### Selecting among sodium vacancies by defect formation energy

Calculations with UPET 0.3.1 at the PET-MAD-S 1.6 level are applied to 8 sodium vacancies, one at a time, to find a crystal whose defect formation energy is 1.4 eV within 0.1 eV. Previous calculations have established the maximum shift of a host atom for each candidate, and the table that follows gathers these results.

| candidate | crystal structure | defect | max. shift of a host atom (Å) |
|---|---|---|---|
| NaCuSe | P4/nmm | Na vacancy, cell of 23 atoms | 0.1 |
| Na2CdSn | P6_3/mmc | Na vacancy, cell of 31 atoms | 0.5 |
| NaCu2 | cubic Laves | Na vacancy, cell of 47 atoms | 0.1 |
| NaAu2 | cubic Laves | Na vacancy, cell of 23 atoms | 0.2 |
| NaAg2 | cubic Laves | Na vacancy, cell of 23 atoms | 0.2 |
| Na2Li4InSb | R-3m | Na vacancy, cell of 31 atoms | 0.6 |
| NaCuAs | P6_3/mmc | Na vacancy, cell of 23 atoms | 0.0 |
| Na2Cd3S4 | P-43m | Na vacancy (site 2 of 2), cell of 35 atoms | 0.1 |

Among sodium vacancies, earlier results indicate that a larger maximum shift of a host atom mostly goes together with a lower defect formation energy, which served as a guide in selecting the next candidate.

1. Calculated first, the Na vacancy in Na2Cd3S4 has a defect formation energy of 3.7 eV.
2. Because the last value is too high, the Na vacancy in Na2Li4InSb is chosen next for its larger maximum shift of a host atom of 0.6 Å, yielding 0.6 eV.
3. A straight line through the last two points indicates a maximum shift of a host atom of about 0.5 Å, and the Na vacancy in Na2CdSn, whose maximum shift of a host atom of 0.5 Å is the nearest among the rest, returns 0.8 eV.
4. The value lies below the target, which points to a candidate whose maximum shift of a host atom is smaller. For the Na vacancy in NaAu2, with 0.2 Å, the result is 1.4 eV.

This value matches the target of 1.4 eV within the tolerance, so this crystal is the one sought.